**Share of O replaced by N required for a target lattice parameter a in TiGeO4 (Cmmm)**

Calculations with SevenNet-0+D3(BJ) in SevenNet 0.13.0 determine the share of O replaced by N at which the lattice parameter a of TiGeO4 (Cmmm) comes to 6.425 Å, within 0.003 Å. Runs are available only at 0, 6.25, 12.5 and 25 %.

The search starts at 12.5 %, which gives 6.446 Å. This is too high, and one run does not show which way to go. A second run at 25 % gives 6.478 Å. By a straight line through the two latest values, the target lies at about 4.3 %. At 6.25 %, the nearest setting, the result is 6.444 Å. Continuing in the same direction, the next run at 0 % gives 6.424 Å. The value is close enough to the target, so no further run is needed. The search took four runs. By interpolation, the value of exactly 6.425 Å corresponds to about 0.31 %.